This search determines the pressure that brings the maximum lasting d-shell moment of MnGaNi2 (I4/mmm) to 3.16 μB, within 0.01 μB. Calculations use PBEsol+DMFT and are performed in w2dynamics 1.1.5 on the bands of Quantum ESPRESSO 7.5. Prior to these calculations, all structures were relaxed with PBEsol. The DMFT results are for the paramagnetic state at 600 K. Runs are available only at the following settings: 0, 5, 10 and 15 GPa.

Run 1, at 0 GPa: 3.35 μB. First run: boundary setting, value too high. Consequently only one direction is open. The next run, with 10 GPa, returns 3.22 μB. The last two results, joined by a straight line, put the target near 14.6 GPa. The run is made at 15 GPa, the closest available setting, and gives 3.16 μB. This is within the tolerance, and the search ends.